### A wanted maximum zone-centre phonon frequency without LO shift among crystals that contain tin

One candidate at a time, PBE calculations in the unnamed plane-wave code give the maximum zone-centre phonon frequency without LO shift of 11 crystals that contain tin until one reaches 465.7 cm⁻¹, within 20.0 cm⁻¹. Known from earlier calculations, the volume per atom values of the candidates are as follows.

```
candidate   structure  volume per atom (Å³)
Cd3Sn3Se5S       P3m1                  32.9
GeSn2C          P-4m2                  22.6
Rb2SnPbI6      P4/mmm                  50.9
SrCaSn2O6       I-42m                  13.3
MgZn2Sn3O6       P3m1                  16.8
Si9Sn           I-4m2                  21.8
Ge2SnC          P-6m2                  20.1
Na2Sn2O5       P4/mmm                  14.2
SrSn2PbO6       Fm-3m                  13.9
Si4Ge5Sn        I-4m2                  23.4
Ag5PdSn2         Pmm2                  18.8
```

The choice rests on earlier results for crystals that contain tin. There, the maximum zone-centre phonon frequency without LO shift is mostly lower where the volume per atom is larger.

1. To begin, SrCaSn2O6 was calculated. It gives 715.9 cm⁻¹.
2. To bring the value down, the next candidate has a larger volume per atom: Si4Ge5Sn (23.4 Å³). It returns 384.5 cm⁻¹.
3. The last two points suggest, on a straight line, a volume per atom of about 20.9 Å³. With 20.1 Å³, Ge2SnC is the closest remaining choice, giving 604.7 cm⁻¹.
4. Linear estimate from the last two results: a volume per atom near 22.2 Å³. Of the remaining candidates, Si9Sn, at 21.8 Å³, comes nearest. Result: 483.6 cm⁻¹.

With this result, the crystal sought is identified.